# Finding the biaxial strain in the (0001) plane that gives Cd2TeS (P3m1) a chosen mean nearest-neighbour distance

This section searches for the biaxial strain in the (0001) plane that brings the mean nearest-neighbour distance of Cd2TeS (P3m1) to 2.631 Å, to within 0.002 Å, using PBEsol calculations in GPAW 26.7.0. Runs are possible at 0, +1.5, +3 and +4.5 %, and not at any setting in between.

The first run, at 0 %, gives 2.592 Å. Here the value is too low, and stretching a crystal usually moves its atoms apart. This points to +1.5 % as the next setting, which yields 2.604 Å.

A linear estimate from the last two results places the target near +4.9 %, so the next run is at +4.5 %, the closest setting. It gives 2.630 Å. The result lies within the tolerance, and the search stops here.